The biaxial strain in the (001) plane at which the density of Au2Pb (cubic Laves) reaches 15.908 g/cm³, within 0.007 g/cm³, was determined from PET-OMAD-S calculations performed with UPET. Runs can be performed only at the settings -1.6, -0.8, 0, +0.8 and +1.6 %, and no intermediate values are accessible.

At -1.6 %, a value of 15.982 g/cm³ was obtained.

The value obtained so far was too high. Since stretching a crystal usually lowers its density, the search moved to 0 %, which gave 15.910 g/cm³.

Agreement within the tolerance was thereby reached after two runs, and the search was ended.